### AgBr (rock salt): finding the right pressure for a target minimum direct gap

Here's the question. At what pressure does the minimum direct gap of AgBr (rock salt) reach 3.305 eV, within 0.020 eV? We answer it with r2SCAN calculations in GPAW 26.7.0. The choices are 0, 1.5, 3 and 6 GPa. Those are the only settings we can run.

We start at 0 GPa. That gives 3.181 eV.

The first run used the extreme setting. Its value came out too low. That leaves one direction. We try 1.5 GPa and get 3.301 eV. Close enough to 3.305 eV. We can stop.